Aim: find which of 10 crystals of space group P-4m2 has a maximum zone-centre phonon frequency without LO shift of 236.55 cm⁻¹, within 20.00 cm⁻¹. The maximum zone-centre phonon frequency without LO shift is calculated with MACE-MPA-0 in MACE, one candidate at a time. For each candidate, earlier calculations provide the volume per atom. These values are listed below.

\begin{tabular}{lr}
\hline
candidate & volume per atom (Å³) \\
\hline
Mg2Co3Pd3C2 & 12.31 \\
HfTiTe4 & 29.02 \\
GaIn3Pt2 & 21.65 \\
InAlSb2 & 32.82 \\
Al2CuAg2Ir & 18.24 \\
Ga2Fe3Mo3C2 & 12.36 \\
Zr2HfNbO8 & 11.41 \\
Zn2NCl & 17.95 \\
Ti2MnAl2FeNi2 & 12.41 \\
HfGe2SnO8 & 10.93 \\
\hline
\end{tabular}

For crystals of space group P-4m2, earlier results link volume per atom and maximum zone-centre phonon frequency without LO shift. A larger volume per atom mostly comes with a lower maximum zone-centre phonon frequency without LO shift. The choice below follows this. The search starts with Mg2Co3Pd3C2. Result: 481.67 cm⁻¹. Too high. So the next candidate has a larger volume per atom. This is GaIn3Pt2, at 21.65 Å³. Result: 165.39 cm⁻¹. A straight line through the last two results puts the target at a volume per atom of about 19.55 Å³. Closest among those left is Al2CuAg2Ir (18.24 Å³), which gives 289.97 cm⁻¹. Result: no match found. The target was 236.55 cm⁻¹. The search rule and the completed runs place the expected volume per atom between 18.24 Å³ and 21.65 Å³. None of the remaining candidates falls in that interval. Closest value: 289.97 cm⁻¹, for Al2CuAg2Ir.